Setting the band gap of TiSiC2 (R3m) by biaxial strain in the (0001) plane

At which biaxial strain in the (0001) plane does the band gap of TiSiC2 (R3m) come to 1.50 eV, within 0.01 eV? Calculations with r2SCAN in VASP 6.6.1 answer this. The crystal structures were relaxed beforehand with a different method, PBEsol. The set of permitted settings is -1.5, -0.75, 0, +0.75 and +1.5 %. Runs outside this set are not possible.

The first run, at 0 %, gives 1.55 eV. With the value too high and no direction yet known, the next setting is +0.75 %. Result: 1.58 eV.

A straight line through the last two runs reaches the target at about -1.25 %. The nearest available setting is -1.5 %, which gives 1.50 eV. This is within tolerance of the target, and the search ends.